Using SIESTA with PBE, runs at several values of the biaxial strain in the (001) plane are made until the band gap of Ba2TiSnO6 (P4/mmm) is within 0.03 eV of 1.28 eV. Runs are available only at the following settings: 0, +1.5, +3 and +4.5 %.

The first run, at 0 %, gives 1.84 eV. Since the first value, taken at one end of the available settings, was too high, the remaining candidates all lie on a single side. Next comes +1.5 %, and it gives 1.64 eV. A linear estimate from the last two runs points to about +4.2 %. The run is made at +4.5 %, the nearest available setting, and yields 1.29 eV. This is close enough to 1.28 eV, so no further runs are needed.